The pressure required for the c-axis product of resistivity and mean free path of Be (hcp) to reach 25.47 ×10⁻¹⁶ Ω m², within a tolerance of 0.03 ×10⁻¹⁶ Ω m², is located by a series of PBEsol runs in the unnamed code. Runs could be performed at 0, 2.5, 5 and 10 GPa only.

The first run, at 0 GPa, gives 25.62 ×10⁻¹⁶ Ω m². The value from the first run at an extreme setting was found to be too high, which left settings on one side only. 5 GPa was taken next and gave 25.34 ×10⁻¹⁶ Ω m².

Linear estimation based on the last two runs gives a setting of about 2.7 GPa. The run at 2.5 GPa, the closest available, results in 25.45 ×10⁻¹⁶ Ω m². This result is within the tolerance, so the search was concluded.